Tuning the maximum zone-centre phonon frequency without LO shift of GaCo (CsCl type) through the biaxial strain in the (110) plane

The question here is which biaxial strain in the (110) plane brings the maximum zone-centre phonon frequency without LO shift of GaCo (CsCl type) to 234.66 cm⁻¹ within 0.60 cm⁻¹. It is answered with PBE calculations in CP2K 2026.2. The choice is limited to 0, +1, +2 and +3 %, because runs were possible only at these settings.

The first run, at +2 %, gives 238.24 cm⁻¹. Because the value is too high and one run gives no direction, a second calculation is done at 0 %. The result is 230.03 cm⁻¹.

A linear estimate based on the last two runs points to about +1.1 %. We therefore run at +1 %, the closest available setting, and obtain 234.76 cm⁻¹. This is within the tolerance, so the search ended after three runs.